The question here is which biaxial strain in the (11-20) plane gives WMoN2 (R3) a volume per atom of 9.809 Å³, within 0.020 Å³. It is answered by a series of MACE-MPA-0 calculations in MACE 0.3.16. Calculations are available only at the settings -1.2, 0, +1.2 and +2.4 %.

The initial run is made at 0 % and gives 9.934 Å³. It is established that stretching a crystal usually gives it more volume. Since the value so far is too high, the search moved to -1.2 %, where the calculation gave 9.799 Å³. This is close enough to the target of 9.809 Å³, and the search stops.